Solution: picking one of the crystals of space group Pa-3 with a set electronic permittivity

From 11 crystals of space group Pa-3, find one with an electronic permittivity of 4.16, to within 0.20. Candidates are calculated singly with PBEsol in VASP 6.6.1.

Earlier calculations give the following values of minimum direct gap for the candidates.

```
candidate,minimum direct gap (eV)
MgF2,6.8
MgS2,2.5
CdS2,1.4
AlHO2,5.4
PtP2,1.6
MgH2,3.3
MgO2,4.0
GeN2,2.9
SiO2,4.4
CdO2,1.3
ZnO2,2.3
```

For crystals of space group Pa-3, earlier results suggest that a larger minimum direct gap mostly comes with a lower electronic permittivity. The candidates are picked with this in mind. The search begins with MgF2, which gives 2.10. Since the value is too low, the search moves to a smaller minimum direct gap. The choice is AlHO2 (5.4 eV), which gives 3.44. From the last two results, a linear estimate points to a minimum direct gap of about 4.6 eV. Of the remaining crystals, SiO2, at 4.4 eV, is nearest. It gives 4.04. This is the crystal that was looked for, so the search ends here.